Which of 11 films with (101) faces has an electron affinity of 3.99 eV, within 0.10 eV? I calculated the electron affinity for one candidate at a time, using PBEsol in VASP 6.6.1. Below is the band gap of each candidate, taken from earlier calculations.

| candidate | crystal structure | film | band gap (eV) |
|---|---|---|---|
| BaZn2AsP(101) | – | 8 Å, P at the surface | 0.683 |
| SiO2(101) | rutile | 11.3 Å | 3.794 |
| SrAlGaSe4(101) | P4/nbm | 12.0 Å | 1.831 |
| Cs2RbIn3Te6(101) | – | 8 Å, Cs at the surface | 1.310 |
| Gd2SeO2(101) | I4/mmm | 10.9 Å | 1.521 |
| Ba3Sc2O6(101) | I4/mmm | 12.1 Å | 2.465 |
| Pt3SeS2(101) | – | 9 Å, Se at the surface | 0.153 |
| Li4WO4(101) | I4/m | 5.8 Å | 1.374 |
| SrCaF4(101) | P4/mmm | 9.7 Å | 6.480 |
| InTlTe2(101) | I4/mcm | 10.8 Å | 0.554 |
| ZnGa2S4(101) | – | 9 Å, S at the surface | 2.085 |

Earlier results for films with (101) faces point to a rule that holds for most of them: a larger band gap goes with a smaller electron affinity. The candidates were picked on that basis.

For Pt3SeS2(101), the first candidate, the result is 5.04 eV.

Too high. I moved to a larger band gap with SrAlGaSe4(101) (1.831 eV), which gives 3.93 eV.

This is the crystal in question. The search is finished after two runs.